Let us find the pressure at which AlGaO3 (R3c) reaches a volume per atom of 8.85 Å³, to within 0.03 Å³. We try settings one at a time, calculating each with the unnamed code at the PBEsol level. The available settings are limited to 0, 2.5, 5 and 10 GPa.

At 0 GPa, the first calculation gives 9.10 Å³.

The value so far is too high. Since pressure lowers the volume per atom, the next setting should be 5 GPa. It gives 8.91 Å³.

We moved in the right direction, just not far enough. The next run, at 10 GPa, gives 8.74 Å³.

No setting meets the target. The neighbouring settings 5 GPa and 10 GPa give results on either side of 8.85 Å³, yet both miss the tolerance. Of the two, 5 GPa comes closest with 8.91 Å³. Drawing a straight line between them, we would expect the target at about 6.8 GPa.